Target: an electron affinity of 2.4 eV, within 0.1 eV, for one of 13 films with (11-20) faces. Calculations are done one at a time with HSE06@PBE in GPAW. Structures used here were first relaxed at the PBE level. The table below gives the band gap of the candidates as found in earlier calculations.

| candidate | crystal structure | film | band gap (eV) |
|---|---|---|---|
| In3AsP2(11-20) | P3m1 | 8.5 Å | 1.6 |
| GaAlAs2(11-20) | R3m | 8.1 Å | 1.7 |
| RbKGeF6(11-20) | P3m1 | 11.7 Å | 7.6 |
| AlGaSbAs(11-20) | R3m | 10.6 Å | 1.1 |
| CaBe2CS(11-20) | P3m1 | 3.4 Å | 1.8 |
| CsKBr2(11-20) | R-3m | 9.9 Å | 4.9 |
| RbClO3(11-20) | R3m | 12.1 Å | 6.6 |
| KBiO3(11-20) | R-3c | 6.0 Å | 1.3 |
| AlGa2AsP2(11-20) | P3m1 | 5.9 Å | 1.1 |
| LaLu2YO6(11-20) | – | 8 Å, Y at the surface | 4.2 |
| AlGaInP3(11-20) | P3m1 | 4.0 Å | 2.8 |
| Al2InSb3(11-20) | P3m1 | 4.5 Å | 1.9 |
| Si3Sn(11-20) | R3m | 8.1 Å, H-capped | 1.8 |

For films with (11-20) faces, earlier results link a larger band gap with a smaller electron affinity in most cases. Candidates are picked with this in mind.

Beginning with RbClO3(11-20) gives 0.8 eV. To bring the value up, LaLu2YO6(11-20) is chosen (band gap 4.2 eV, smaller). Result: 1.5 eV. The result is below target. Next comes AlGaInP3(11-20), whose band gap is smaller at 2.8 eV, and it gives 3.4 eV. Stopping here. Between 2.8 eV and 4.2 eV is where the band gap of the wanted crystal should be, judging by the results and the search rule, yet every remaining candidate falls outside that range. LaLu2YO6(11-20) came closest, with 1.5 eV. The target was 2.4 eV.